# Which of the gallium-doped crystals reaches the wanted change in volume per atom

The search covers 11 gallium-doped crystals and looks for a change in volume per atom of -0.6 %, allowing 0.1 %. Candidates are calculated singly with PBEsol, using VASP 6.6.1. Earlier calculations already provide the distance to the site's neighbours for every candidate, and these values are collected in the following table.

| candidate | crystal structure | defect | mean distance to neighbours (Å) |
|---|---|---|---|
| ZnCdHgSe3 | Imm2 | Ga-doped, cell of 30 atoms | 2.472 |
| Mg4Si2GeSnN8 | P1 | Ga-doped, cell of 32 atoms | 1.929 |
| TiNbAl2Ru4 | P4/mmm | Ga-doped, cell of 32 atoms | 2.630 |
| Al5InN6 | Cm | Ga-doped, cell of 24 atoms | 1.978 |
| MgZnCdO3 | P3m1 | Ga-doped, cell of 24 atoms | 2.059 |
| Zn2SiO4 | I-42d | Ga-doped, cell of 28 atoms | 1.839 |
| Mg2Mn3AlSe8 | R-3m | Ga-doped, cell of 28 atoms | 2.475 |
| ZnO | wurtzite | Ga-doped, cell of 36 atoms | 1.884 |
| Al2SbAs | R3m | Ga-doped, cell of 28 atoms | 2.563 |
| KLiSnN2 | P-4m2 | Ga-doped, cell of 30 atoms | 2.006 |
| CoRh2O4 | spinel | Ga-doped, cell of 28 atoms | 1.910 |

Among gallium-doped crystals, earlier results show that those with a larger distance to the site's neighbours mostly have a smaller change in volume per atom. This guides the choice of the next candidate.

1. Beginning with Ga-doped MgZnCdO3, the workflow obtains a change in volume per atom of 1.0 %.
2. This is too high, so the next candidate should have a larger distance to the site's neighbours. The choice is Ga-doped ZnCdHgSe3, whose distance to the site's neighbours is 2.472 Å, and it gives -0.6 %.

The result matches the target of -0.6 % within the tolerance, so the search stops with this crystal.